Question: at which pressure does the volume per atom of MgZnSeS (P3m1) reach 22.50 Å³, within 0.10 Å³? Answered with r2SCAN calculations in GPAW. Runs are limited to 0, 1.5, 3 and 6 GPa.

Run 1 at 0 GPa yields 22.70 Å³. The value so far is too high. Since pressure lowers the volume per atom, the next setting is 3 GPa, which gives 21.71 Å³.

The target sits between 0 GPa and 3 GPa, so 1.5 GPa is next. Result: 22.17 Å³. The search ends without a match. 0 GPa and 1.5 GPa are neighbours among the available settings, and their results bracket 22.50 Å³ without either falling within the tolerance. Closest is 0 GPa, with 22.70 Å³. Linear interpolation puts the target at about 0.6 GPa.